### Finding the thickness of a film with (110) faces that gives AlN (rock salt) a target band gap

We determine the thickness of a film with (110) faces at which AlN (rock salt) has a band gap of 1.10 eV. The tolerance is 0.05 eV. Calculations use PBE+D4 as implemented in CP2K 2026.2. Structural relaxation preceded these calculations and used PBE. Calculations are available only at 4.3, 7.2, 10.1 and 12.9 Å.

The initial setting is 12.9 Å. It yields 1.21 eV. The opening run, at an extreme setting, returns too high a value. This leaves settings on one side only. With 7.2 Å, the result is 0.75 eV. The values at 7.2 Å and 12.9 Å lie on either side of the target. A run at 10.1 Å in between yields 1.09 eV. The target, 1.10 eV, is thus met within the tolerance. In total the search took three runs.